**Setting the mean nearest-neighbour distance of LuH2 (fluorite) through the pressure**

I search for the pressure that gives LuH2 (fluorite) a mean nearest-neighbour distance of 2.105 Å, within 0.002 Å. The runs use LDA in VASP 6.6.1. I can run the calculations at 0, 2, 4 and 8 GPa and at no other settings.

The first run, at 0 GPa, gives 2.130 Å. So far the value comes out too high. I choose 2 GPa next because pressure usually brings the atoms closer together, and it gives 2.117 Å. A straight line through the last two runs reaches the target at about 3.8 GPa. The nearest setting available is 4 GPa, and it gives 2.105 Å. This meets the target 2.105 Å within the tolerance, so no further runs are needed.